The task is to find which of 13 crystals that contain zinc has a longitudinal speed of sound of 4.687 km/s, within 0.080 km/s. The longitudinal speed of sound is computed with Stillinger-Weber in LAMMPS, one candidate at a time. From earlier calculations, the volume per atom of each candidate is already known:

| candidate | structure | volume per atom (Å³) |
|---|---|---|
| ZnHg2Te3 | Imm2 | 31.814 |
| Zn5Te4Se | I-4m2 | 27.219 |
| ZnCdSe2 | R3m | 25.079 |
| Zn5TeSeS3 | Imm2 | 22.257 |
| Zn5HgSe2S4 | Cm | 21.768 |
| ZnCd3Te2S2 | Pm | 27.855 |
| Zn5CdTe3S3 | P3m1 | 24.747 |
| ZnCd2HgS4 | P3m1 | 23.512 |
| Zn3Hg3Te5S | P3m1 | 29.146 |
| ZnCd3Te2SeS | Pm | 28.514 |
| Zn4TeSe3 | P-43m | 24.306 |
| ZnCd2HgS4 | P-4m2 | 23.526 |
| ZnTe | zinc blende | 28.387 |

Among crystals that contain zinc, a larger volume per atom has mostly gone with a lower longitudinal speed of sound in earlier results, and this guides which candidate to try next.

1. The first candidate is ZnHg2Te3, and its longitudinal speed of sound comes out at 2.999 km/s.
2. The result falls short, so we pick Zn4TeSe3, with a smaller volume per atom of 24.306 Å³. Its result is 4.657 km/s.

This crystal falls within the tolerance of the target, so the search ends with it.